**Finding the biaxial strain in the (001) plane at which GaN (zinc blende) reaches a target band gap**

Calculations with optB88-vdW in SIESTA 5.4.2 are used to find the biaxial strain in the (001) plane at which the band gap of GaN (zinc blende) equals 1.265 eV within 0.020 eV. The available settings are 0, +1, +2 and +3 %. No other setting can be run.

A first run at 0 % yields 1.557 eV. The opening run, at the extreme setting, gave a value above the target. That leaves settings on a single side, and +1 % came next, with a result of 1.434 eV. A linear estimate puts the target at roughly +2.4 %, so the next run is at +2 %, the closest setting. It gives 1.315 eV. The result moved the right way, though not far enough. At +3 %, the next run gives 1.201 eV. The search ends without a match. The target of 1.265 eV lies between the results for +2 % and +3 %, which are adjacent settings, yet both miss the tolerance. Of the two, +2 % comes closest with 1.315 eV. Linear interpolation puts the target near +2.4 %.